# Target minimum direct gap within crystals that contain nitrogen

Goal: find which of 9 crystals that contain nitrogen has a minimum direct gap of 5.400 eV, within 0.060 eV. We calculate the minimum direct gap one candidate at a time with r2SCAN in GPAW 26.7.0. All geometries had been relaxed with PBEsol before this step. We already have the mean atomic mass for all candidates, listed here:

<table>
<tr><th>candidate</th><th>mean atomic mass (u)</th></tr>
<tr><td>ScIn3N4 (Pm-3m)</td><td>55.7</td></tr>
<tr><td>LuN (rock salt)</td><td>94.5</td></tr>
<tr><td>ScGa2N3 (P3m1)</td><td>37.7</td></tr>
<tr><td>Si3N4 (P31c)</td><td>20.0</td></tr>
<tr><td>AlBPN (R3m)</td><td>20.7</td></tr>
<tr><td>Ga2InN3 (P-3m1)</td><td>49.4</td></tr>
<tr><td>AlGaInN3 (Cc)</td><td>42.3</td></tr>
<tr><td>GaIn2N3 (P-3m1)</td><td>56.9</td></tr>
<tr><td>InAlN2 (Pmn2_1)</td><td>42.5</td></tr>
</table>

Among crystals that contain nitrogen, a higher mean atomic mass mostly goes with a smaller minimum direct gap in earlier results. We use that to guide the choice.

The first run is Ga2InN3, giving 1.861 eV.

That falls short. Trying a lower mean atomic mass with Si3N4 (20.0 u) gives 5.402 eV.

So this crystal is the one the search was after. Done after two runs.